Goal: find the biaxial strain in the (001) plane that brings the density of BaZrO3 (cubic perovskite) to 6.04 g/cm³, give or take 0.01 g/cm³. Method: PBE, code: VASP. Calculations can be done at -2.25, -1.5, -0.75 and 0 %, and at no other setting.

A first calculation at -2.25 % yields 6.24 g/cm³. The value so far is too high. Since stretching a crystal usually lowers its density, the next setting to try is -0.75 %, which gives 6.11 g/cm³. A linear estimate from the last two runs points to about +0.06 %. We run at the closest available setting, 0 %, and get 6.04 g/cm³. That is close enough to 6.04 g/cm³ to count, so the search ends after three runs.

To keep the record complete, every run described above appears in the table below, earliest first.

```
strain (%),density (g/cm³)
-2.25,6.24
-0.75,6.11
0,6.04
```